At what biaxial strain in the (100) plane does the band gap of Ga2In2Te3Se (Fmm2) equal 1.141 eV to within 0.040 eV? This is determined by HSE06 calculations in VASP. Structures: relaxed with r2SCAN prior to these calculations. Runs can be performed at -3, -1.5, 0, +1.5 and +3 %, and at no other setting.

Run 1: at +1.5 %, result 0.915 eV. This is too low. A single run does not show the direction of change, so a second run is made at 0 %, giving 0.732 eV. The linear estimate based on the last two runs is +3.4 %. At +3 %, the nearest setting available, the result is 1.125 eV. The tolerance is met, and no further runs are needed. The search took three runs.